**Matching the density of MoGe2 (Pnma) to a target value through the biaxial strain in the (001) plane**

At which biaxial strain in the (001) plane does the density of MoGe2 (Pnma) come to 8.03 g/cm³, within 0.02 g/cm³? This is determined with SevenNet-0 in SevenNet. No settings other than -3, -1.5, 0, +1.5 and +3 % were considered in the runs.

Starting at -3 %, a value of 8.49 g/cm³ is obtained.

So far the value is too high. 0 % is tried next, since stretching a crystal usually lowers its density. It gives 8.28 g/cm³.

From the last two runs, a straight line suggests about +3.6 %. The closest setting available is +3 %, which yields 8.03 g/cm³.

The target of 8.03 g/cm³ is met within the tolerance, and the search is stopped.